The question is at which strain along [001] under uniaxial stress the uniaxial stress of Al3InP4 (P-43m) comes to 0.604 GPa, within 0.060 GPa. It was answered by calculations with GFN1-xTB using tblite. No settings other than -1, -0.5, +0.5 and +1 % can be used in the calculations.

Initially, a value of 0.282 GPa was obtained at +0.5 %. Because more stretching needs more tensile stress, a value that is too low indicates on which side the next setting should lie. Accordingly, +1 % was tried, with a result of 0.587 GPa. The value agrees with the target of 0.604 GPa within the tolerance, and the search was therefore stopped after two runs.